Finding a crystal with a given band gap among crystals of four elements

The search ran over 9 crystals of four elements, looking for a band gap of 2.28 eV within 0.08 eV. Candidates were calculated one after another with PBE+D3(BJ) in VASP. Here is the mean nearest-neighbour distance for each candidate, as known from earlier calculations.

| candidate | structure | mean nearest-neighbour distance (Å) |
|---|---|---|
| NbReSe2S2 | P3m1 | 2.47 |
| VSnSe2S2 | P-6m2 | 2.55 |
| ZrHfTa2Se8 | P2/m | 2.63 |
| LiInH2F2 | R3m | 1.91 |
| K2ZnSiH8 | P3m1 | 1.74 |
| NbWSn2S8 | Cm | 2.44 |
| MgZn2Si3N6 | Cm | 1.78 |
| Ba3Na3BiP2 | P-6 | 3.16 |
| TiSnN2Cl2 | Pmm2 | 2.20 |

Among crystals of four elements, earlier results showed a larger mean nearest-neighbour distance mostly going with a smaller band gap, and that guided which candidate we picked. The first candidate was ZrHfTa2Se8, and its band gap came out as 0.00 eV. With the result below the target, we chose MgZn2Si3N6, which had a smaller mean nearest-neighbour distance at 1.78 Å, and got 1.00 eV. It was too low, so we went for a crystal with a smaller mean nearest-neighbour distance. That was K2ZnSiH8, at 1.74 Å, and it came out at 2.29 eV. That matched 2.28 eV, which made this the crystal we had been after.